Using GPAW and HSE06@PBE, we sought the biaxial strain in the (0001) plane at which the minimum direct gap of Si6GeC5 (P31m) comes to 2.022 eV, with a tolerance of 0.030 eV. Prior to these runs, each structure was relaxed with PBE. The calculations are limited to -2, -1, 0, +1 and +2 %.

A first calculation at 0 % yields 2.341 eV. Since the value is too high and one run leaves the direction open, we test -1 % and get 2.191 eV. A straight line through the last two runs reaches the target near -2.1 %. The nearest available setting, -2 %, gives 2.024 eV. That is within tolerance, so no further run is needed. The search took three runs.